Using Quantum ESPRESSO with WC, candidates among 8 crystals that contain yttrium are calculated one by one until one has a mean nearest-neighbour distance of 2.3429 Å, within 0.0400 Å.

Known mean atomic masses of the candidates:

| candidate | structure | mean atomic mass (u) |
|---|---|---|
| YAl3 | Fm-3m | 42 |
| YAlCO | P6_3mc | 36 |
| YCuO3 | cubic perovskite | 40 |
| LaYMgO4 | I4mm | 45 |
| Y3ZrN4 | Cmmm | 52 |
| YIn3 | Cu3Au type | 108 |
| YB2 | P6/mmm | 37 |
| YSb | rock salt | 105 |

For crystals that contain yttrium, earlier results link a higher mean atomic mass with a larger mean nearest-neighbour distance in most cases. Candidates are picked with this in mind.

Starting with YSb, the mean nearest-neighbour distance comes out at 3.0601 Å. Since the value is too high, a crystal with a lower mean atomic mass is chosen next. This is Y3ZrN4, with 52 u, and it gives 2.3469 Å. Match found. The search ends with this crystal.